# Screening of crystals that contain magnesium for a specified band gap

Among 12 crystals that contain magnesium, a crystal with a band gap of 4.9 eV, within 0.2 eV, was sought by calculating the band gap of one candidate after another with PBEsol in VASP.

Earlier calculations give the formation energy for each candidate, as shown below.

```
candidate      structure  formation energy (eV/atom)
Mg3SeS2               R3                      -1.349
K2MgCl4           I4/mmm                      -1.968
La4MgZnO8           Cmmm                      -3.060
Mg4Te2SeS           Aem2                      -1.050
LiMgCdPd           F-43m                      -0.453
MgHfO3              Pnma                      -3.241
Y4Mg2Ge3Sb          Amm2                      -0.835
Mg5CdSe6            P3m1                      -1.108
YMg2B6              Cmmm                      -0.300
MgHf2ZnAl8N12         Cm                      -1.391
Mg5Zn               P2/m                      -0.007
SrMg2InGe           I4mm                      -0.412
```

The choice was guided by earlier results for crystals that contain magnesium, in which a higher formation energy usually accompanied a smaller band gap.

The first candidate is MgHf2ZnAl8N12, whose band gap comes out as 3.4 eV. The value being too low, the search turns to K2MgCl4, which has a lower formation energy (-1.968 eV/atom). Its calculated value is 4.9 eV. Its result meets the target of 4.9 eV within the tolerance, which identifies it as the crystal sought.